We want to find the share of Zn replaced by Cd at which ZnCo2Si (P4/mmm) has a density of 8.37 g/cm³, give or take 0.03 g/cm³. To find it, we run r2SCAN+rVV10 calculations in the unnamed code. The available settings are limited to 0, 33.3, 66.7 and 100 %.

We start at 0 % and get 8.19 g/cm³. The value from the first run, made at one end of the range of settings, is too low. The remaining candidates all lie on one side of it. Taking 66.7 % next, we get 8.57 g/cm³. Drawing a straight line through the last two results, we expect the target near 32 %. We take the closest available setting, 33.3 %, and get 8.36 g/cm³. The result is close enough to the target, so we are done after three runs.